We search 15 crystals of two elements for a minimum direct gap of 3.23 eV within 0.20 eV, running TASK in VASP for one candidate after another. The crystal structures were relaxed beforehand with r2SCAN+rVV10.

The mean atomic mass of each candidate is already known:

| candidate | mean atomic mass (u) |
|---|---|
| PbS (P4/nmm) | 120 |
| MoO3 (P2_1/m) | 36 |
| Sb2Se3 (Pnma) | 96 |
| PbS (rock salt) | 120 |
| BN (P6_3/mmc) | 12 |
| GeH4 (P2_12_12_1) | 15 |
| ZnS (rock salt) | 49 |
| BN (Fmm2) | 12 |
| Sc2Se3 (Pnma) | 65 |
| PbO (P6_3mc) | 112 |
| SnS (Cmcm) | 75 |
| MoTe2 (P6_3/mmc) | 117 |
| Ga2Se3 (Pnma) | 75 |
| PbSe (P4/nmm) | 143 |
| As2Se3 (Pnma) | 77 |

The choice of candidate follows a trend seen in earlier results for crystals of two elements: a higher mean atomic mass mostly comes with a smaller minimum direct gap.

First, PbSe is calculated, giving a minimum direct gap of 1.44 eV. The value falls short. PbO, with a lower mean atomic mass of 112 u, is tried next and gives 3.19 eV. The search therefore ends here, with this crystal as the one sought.